# Finding the biaxial strain in the (001) plane that gives Al3Cu2AgO6 (C2/m) a desired volume per atom

For Al3Cu2AgO6 (C2/m), the biaxial strain in the (001) plane is sought at which its volume per atom comes to 10.114 Å³, within 0.007 Å³, by means of PBEsol calculations performed with VASP 6.6.1. Calculations are available only at -1.5, -1, -0.5 and 0 %, so the answer can be given only in terms of these settings.

A first calculation at 0 % gives a value of 10.256 Å³.

It is established that stretching a crystal usually gives it more volume. As the value found up to this point is too high, the search continued at -1 %, where the calculation gave 10.163 Å³.

A straight line through the last two runs reaches the target at about -1.53 %. The nearest available setting is -1.5 %, which gives 10.115 Å³.

This falls within the tolerance around the target of 10.114 Å³, so the search closes after three runs.